### Target minimum direct gap of GaP (zinc blende) and the biaxial strain in the (001) plane that yields it

For GaP (zinc blende), we vary the biaxial strain in the (001) plane until the minimum direct gap matches 1.801 eV within 0.008 eV. All runs use revPBE in FLEUR. Before computing these values, we optimize the structures with PBE. The available settings are limited to -3, -2, -1 and 0 %.

The search begins at 0 %, which gives 1.692 eV. Since the first run starts from the edge of the range and gives too low a value, the search can only move one way. The run with -2 % follows and gives 1.804 eV. The search therefore ends after two runs, since the result falls within the tolerance.